### Finding the biaxial strain in the (001) plane that gives Si4GeC3 (Pmm2) the wanted mean nearest-neighbour distance

We want to find the biaxial strain in the (001) plane at which Si4GeC3 (Pmm2) has a mean nearest-neighbour distance of 1.963 Å, within 0.001 Å. The runs are done with PET-OMat-S in UPET. Keep in mind that calculations are available only at -0.75, 0, +0.75 and +1.5 %, so the answer has to be one of these settings.

At 0 %, the first calculation yields 1.970 Å. So far the result is too high. Recall that stretching a crystal usually moves its atoms apart. Following that, we try -0.75 % next and obtain 1.963 Å. The run at -0.75 % gives 1.963 Å and meets the target of 1.963 Å, after two runs.